The task was to determine at which biaxial strain in the (001) plane ZrNi2PdSi4 (Pm) has a mean nearest-neighbour distance of 2.3744 Å to within 0.0008 Å. I answered it with r2SCAN runs in VASP 6.6.1. Only the settings 0, +1.5, +3 and +4.5 % are open to me for calculations.

At 0 %, the first result was 2.3659 Å.

So far the result is too low. It is known that stretching a crystal usually moves its atoms apart. On that basis I continued with +1.5 %, which gave 2.3708 Å.

The linear estimate from the two latest runs is +2.6 %. Taking the nearest setting, +3 %, I obtained 2.3747 Å.

The result lies within the tolerance of the target, so no further runs are needed.